The aim is to find the pressure for which SrSnO3 (I4/mcm) has an onset of strong absorption of 3.65 eV, to within 0.02 eV. Calculations with PBEsol, carried out in GPAW 26.7.0, serve this purpose. For this purpose, computations are limited to the values 0, 1.5, 3 and 6 GPa.

The starting point is 0 GPa, which gives 3.44 eV. Because the initial run employed an extreme setting and its result fell short of the target, the search can continue in one direction only. The setting 3 GPa is taken next and yields 3.65 eV. The result is therefore close enough to the target of 3.65 eV, and the search ends after two runs.